We wanted to find the pressure at which the lattice parameter c of Zr2HfO6 (P-3m1) came to 8.8251 Å, within 0.0050 Å, and answered this with PBE calculations in VASP. Only 0, 2, 4 and 8 GPa were open to calculation, so the answer had to be chosen from among these values.

A first run was made at 0 GPa. It gave 8.8391 Å. Given a value that was too high, and given that pressure usually shortens the lattice parameters, the search moved to 2 GPa. The calculation returned 8.8150 Å. No setting met the target. The results for 0 GPa and 2 GPa, two neighbouring settings, bracketed 8.8251 Å, but both lay outside the tolerance. The nearest was 2 GPa at 8.8150 Å, and linear interpolation between them put the target at roughly 1.2 GPa.